Using SevenNet-0 in SevenNet, we searched for the biaxial strain in the (001) plane at which the mean nearest-neighbour distance of MnSiO4 (Cmmm) equalled 1.822 Å within 0.001 Å. Calculations were limited to the settings -0.5, 0, +0.5 and +1 %.

The first run, at 0 %, gave 1.818 Å. Given a value that was too low, and given that stretching a crystal usually moves its atoms apart, the search moved to +1 %. The calculation returned 1.825 Å.

Treating the last two results as lying on a straight line gave an estimate of about +0.57 %, so the next run was made at +0.5 %, yielding 1.822 Å. The value was within the tolerance of the target, which ended the search.